### A target mean nearest-neighbour distance among crystals that contain molybdenum

Among 13 crystals that contain molybdenum, we look for one with a mean nearest-neighbour distance of 2.5035 Å, within 0.0300 Å. The mean nearest-neighbour distance is calculated for one candidate at a time with optB88-vdW in CP2K. We already know the mean atomic mass of all candidates. The table lists it.

```json
[
  {"candidate": "WMoSe2S2", "structure": "P3m1", "mean atomic mass (u)": 83.6},
  {"candidate": "ZrMoS4", "structure": "P2/m", "mean atomic mass (u)": 52.6},
  {"candidate": "TaMoCN", "structure": "P3m1", "mean atomic mass (u)": 75.7},
  {"candidate": "Hf2WMoSe3S5", "structure": "Pm", "mean atomic mass (u)": 86.2},
  {"candidate": "W2MoSi6", "structure": "C222", "mean atomic mass (u)": 70.2},
  {"candidate": "HfMoN2", "structure": "P-6m2", "mean atomic mass (u)": 75.6},
  {"candidate": "Mo2Te3S", "structure": "Imm2", "mean atomic mass (u)": 101.1},
  {"candidate": "Ti2Mo2CN", "structure": "Imm2", "mean atomic mass (u)": 52.3},
  {"candidate": "WMo3Te8", "structure": "P-6m2", "mean atomic mass (u)": 124.4},
  {"candidate": "TaWMo", "structure": "P3m1", "mean atomic mass (u)": 153.6},
  {"candidate": "RuMo", "structure": "P-3m1", "mean atomic mass (u)": 98.5},
  {"candidate": "WMoC", "structure": "I4_1md", "mean atomic mass (u)": 97.3},
  {"candidate": "Mo2TeSe3", "structure": "P3m1", "mean atomic mass (u)": 92.7}
]
```

In earlier results for crystals that contain molybdenum, the mean atomic mass and the mean nearest-neighbour distance have mostly risen together, so that a higher mean atomic mass meant a larger mean nearest-neighbour distance. The search follows this trend.

First in line is HfMoN2, with a result of 2.2076 Å. The result is below the target. Turning to a crystal with a higher mean atomic mass, we pick Mo2Te3S (101.1 u) and get 2.6622 Å. Joining the last two results with a straight line points to a mean atomic mass near 92.2 u. The closest remaining candidate is Mo2TeSe3, at 92.7 u, which yields 2.5991 Å. A linear estimate from the two latest results suggests a mean atomic mass of roughly 80.0 u. Among those not yet tried, WMoSe2S2 is nearest, with 83.6 u. Its result is 2.4716 Å. A straight line through the last two results puts the target at a mean atomic mass of about 85.9 u. Of the candidates left, Hf2WMoSe3S5 comes nearest (86.2 u), and it gives 2.5033 Å. That result lies within the tolerance, which makes this crystal the one being sought. The search ends after five runs.